### Locating a crystal of required minimum direct gap among crystals of space group Pm

Which of 10 crystals of space group Pm has a minimum direct gap of 1.266 eV, within 0.040 eV? The minimum direct gap is calculated with SCAN in VASP, one candidate at a time. Structural relaxation preceded the calculations and was done with PBE+D3(BJ). The mean atomic mass of each candidate is already known and listed below.

| candidate | mean atomic mass (u) |
|---|---|
| W2Mo2Se5S3 | 88 |
| In4Te2SeS | 103 |
| Mo2SeS3 | 61 |
| Sn2Se3S | 84 |
| Ga4Te2SeS | 81 |
| Mo4Te2Se3S3 | 81 |
| Hf2P3I3 | 104 |
| Sn2SeS3 | 69 |
| W2SeS3 | 90 |
| Mo4Se5S3 | 73 |

For crystals of space group Pm, earlier results suggest that a higher mean atomic mass usually comes with a smaller minimum direct gap, so the choice follows that trend. The calculation for Mo4Te2Se3S3, the first candidate, gives a minimum direct gap of 1.116 eV. A candidate with a lower mean atomic mass should bring the value up. The next one is Mo4Se5S3, whose mean atomic mass is 73 u, and it gives 1.284 eV. This matches the target of 1.266 eV within the tolerance. The crystal sought has been found.